In this section, the pressure was sought at which the minimum direct gap of H4CSN2 (P2_1/c) reached 4.592 eV to within 0.040 eV. The runs were made with r2SCAN+D4 in the unnamed code. Only the settings 0, 2, 4 and 8 GPa were open to calculation.

Starting at 0 GPa, the calculation gave 4.780 eV. The first run used the extreme setting at one end of the available range, and its value was already too high. Only settings on one side of it could therefore bring the value down, and the next run used 4 GPa, which gave 4.425 eV.

A straight line through the two most recent runs met the target at roughly 2.1 GPa. Since 2 GPa was the nearest available setting, it was taken next. It gave 4.611 eV. This lay within the tolerance of the target, and the search ended there after three runs.

The entries in the table below follow the sequence in which the calculations were performed.

```
pressure (GPa)  minimum direct gap (eV)
0                                 4.780
4                                 4.425
2                                 4.611
```